### Screening crystals that contain strontium for a given formation energy

Which of the 11 crystals that contain strontium has a formation energy within 0.10 eV/atom of -2.70 eV/atom? I calculated the candidates in turn with MACE-MPA-0, using MACE 0.3.16. The volume per atom of each candidate is known from earlier calculations and is listed below.

| candidate | structure | volume per atom (Å³) |
|---|---|---|
| SrZrTiPbO6 | Pmm2 | 14.04 |
| SrTaNO2 | Ama2 | 13.40 |
| SrCaPb2Se6 | I-42m | 32.05 |
| Sr3ZrHfRuO9 | P3m1 | 13.81 |
| SrNi2Sb2 | P-4m2 | 22.87 |
| SrTi2PbO6 | I-42m | 12.41 |
| SrCaTi2O6 | R3 | 12.97 |
| Sr2HfSnO6 | P4/m | 13.82 |
| SrGa2 | P6/mmm | 26.09 |
| Sr2HfPbO6 | I4/m | 14.52 |
| SrInGe | Pnma | 27.82 |

Earlier results for crystals that contain strontium show that those with a larger volume per atom mostly also have a higher formation energy, and this is used to guide the choice of candidates. For the first candidate, SrCaPb2Se6, the formation energy comes out as -0.83 eV/atom. The value is too high. Moving to a smaller volume per atom, the next candidate was SrNi2Sb2, with 22.87 Å³, and it gave -0.13 eV/atom. For SrNi2Sb2, the outcome departed from the target instead of approaching it, indicating that the volume per atom is only a rough guide. Since the result is above the target, I chose a crystal with a smaller volume per atom, namely SrCaTi2O6 (12.97 Å³), which gave -3.24 eV/atom. Draw a straight line through the last two points. It reaches the target at a volume per atom of roughly 14.69 Å³. Sr2HfPbO6, at 14.52 Å³, is the closest match left. It gives -2.70 eV/atom. That matches the target of -2.70 eV/atom, so this crystal is the one looked for.